The question is at which pressure the lattice parameter c of BaSrHf2O6 (Imm2) comes to 5.752 Å, within 0.007 Å. The runs use PBEsol in the unnamed code. The available settings are 0, 5, 10 and 20 GPa. No other setting can be run.

The first run, at 0 GPa, gives 5.839 Å. The value is too high. We know that pressure usually shortens the lattice parameters. So we move to 5 GPa. The result is 5.793 Å. A straight line through the last two runs reaches the target at about 9.5 GPa. The nearest available setting is 10 GPa. It gives 5.753 Å. The run at 10 GPa gives 5.753 Å. This meets the target of 5.752 Å. Total: three runs.